Finding the pressure that gives ZnPbTe2 (R-3m) a chosen mean nearest-neighbour distance

We want the mean nearest-neighbour distance of ZnPbTe2 (R-3m) to equal 2.8855 Å, within 0.0030 Å. The setting we vary is the pressure. Each run is an LDA calculation in SIESTA. Keep in mind that only a few settings are available. They are 0, 1, 2, 3 and 4 GPa.

First we try 0 GPa. We obtain 2.9472 Å. The current value is too high. Here the physics helps, since pressure usually brings the atoms closer together. The next setting is therefore 2 GPa. It gives 2.9147 Å. From the last two runs, a linear estimate gives about 3.8 GPa. The nearest available setting is 4 GPa. It yields 2.8869 Å. This result is within the tolerance. No more runs are needed.